One of 13 films that contain tellurium is to be found whose electron affinity is 4.567 eV, to within 0.050 eV. HSEsol calculations in VASP 6.6.1 treat one candidate at a time. The geometries come from a prior relaxation with PBE. From earlier calculations, the candidates have the following band gaps:

| candidate | crystal structure | film | band gap (eV) |
|---|---|---|---|
| HgTe(110) | zinc blende | 11.8 Å | 0.85 |
| TlMo3Te3(0001) | P6_3/m | 9.2 Å | 0.48 |
| MgTe(10-10) | NiAs type | 18.3 Å | 1.77 |
| SnTe(001) | rock salt | 9.6 Å | 0.61 |
| Cd2TeSe(11-20) | P3m1 | 4.5 Å | 2.94 |
| SnPbTeS(11-20) | R3m | 4.4 Å | 1.80 |
| Si5Te2O8(001) | – | 9 Å, Te at the surface | 2.43 |
| GeSn2Te2Se(11-20) | P3m1 | 6.5 Å | 0.93 |
| InTe(100) | I4/mcm | 8.6 Å | 1.02 |
| CaHfTeO2(100) | I4mm | 3.8 Å | 2.42 |
| In2TeS(100) | Pmn2_1 | 8.5 Å | 1.82 |
| Hg2TeSe(11-20) | P3m1 | 9.1 Å | 1.29 |
| ZnCdTe2(11-20) | P3m1 | 6.8 Å | 2.64 |

Earlier results for films that contain tellurium show that those with a larger band gap mostly have a smaller electron affinity. This guides the choice.

In2TeS(100) is calculated first and gives 4.100 eV.

The value falls short of the target, so the choice moves to a smaller band gap. Hg2TeSe(11-20) (1.29 eV) gives 4.565 eV.

This crystal meets the target 4.567 eV, and the search ends.